The question considered here is which pressure gives TiNbSiC (P4/mmm) a lattice parameter a of 3.338 Å, to within 0.001 Å. It is answered with PBE calculations carried out in GPAW 26.7.0. The set of settings at which calculations were possible is limited to 0, 1.5, 3 and 4.5 GPa.

The first calculation, at 0 GPa, gives 3.346 Å.

At this stage the result is too high. It is known that pressure usually shortens the lattice parameters, and the search therefore moves to 3 GPa. This setting gives 3.329 Å.

Drawing a straight line through the two most recent results suggests about 1.4 GPa. The run is therefore made at 1.5 GPa, the nearest available setting, and yields 3.337 Å.

The target is thus reached within the tolerance, and the search ends here.

All of the calculations mentioned in the preceding paragraphs are summarised below in chronological order.

| pressure (GPa) | a (Å) |
|---|---|
| 0 | 3.346 |
| 3 | 3.329 |
| 1.5 | 3.337 |